At which biaxial strain in the (0001) plane does Mg3Sb2 (P-3m1) have a band gap of 0.656 eV, within 0.007 eV? To be answered by G0W0@PBEsol calculations in VASP 6.6.1. Relaxation was done separately, with r2SCAN. Runs are available only at -2.25, -1.5, -0.75 and 0 %.

Start at -1.5 %. Result: 0.641 eV.

Value too low. Probe at 0 % to find the direction: 0.559 eV.

The last step went the wrong way, so the next run is at -2.25 %. It gives 0.678 eV.

No setting meets the tolerance. -2.25 % and -1.5 % are neighbouring settings and the target of 0.656 eV lies between their results, but neither is close enough. Closest: -1.5 %, at 0.641 eV. Linear interpolation between the two reaches the target at about -1.80 %.